# Screening crystals of space group Pm-3m that contain oxygen by their density

In this example we search among 10 crystals of space group Pm-3m that contain oxygen. The goal is a density of 5.70 g/cm³, within 0.20 g/cm³. We run PBE calculations in VASP, one candidate after another. Before starting, look at the mean atomic mass. The table gives it for all candidates.

```
candidate  mean atomic mass (u)
Pr4O                        116
Mg4O                         23
Nb4O3                        60
Li3OF                        11
K3OF                         30
KNb3O                        67
Na3OF                        21
BaCa3O4                      40
CaIn3O                       80
In3O2                        75
```

The mean atomic mass is a good guide here. For crystals of space group Pm-3m that contain oxygen, earlier results show that a higher mean atomic mass mostly means a higher density. We choose candidates with this in mind. Let us begin with Pr4O. Its density is 6.96 g/cm³. The result is above what we want. We turn to In3O2, which has a lower mean atomic mass of 75 u. Its calculation gives 5.67 g/cm³. That is a match. The crystal meets the target of 5.70 g/cm³, and the search ends after two runs.